The question here is at which biaxial strain in the (0001) plane the basal-plane lattice thermal conductivity at 300 K of GaAlN2 (P3m1) reaches 174.2 W/(m K), within 3.0 W/(m K), and we answer it with PET-OMAD-S calculations in UPET. What we have to work with is a fixed set of settings, namely 0, +1, +2 and +3 %.

The first run is at 0 %, and it comes out at 189.8 W/(m K).

The first run lay at the limit of the available settings, and its value is too high. Of the settings left, +2 % is taken next. The result is 155.8 W/(m K).

Drawing a straight line through the last two points puts the target near +0.9 %, so we go to +1 %, the closest available setting, and get 173.2 W/(m K).

So we have hit the target of 174.2 W/(m K) within the tolerance, and it took three runs in total.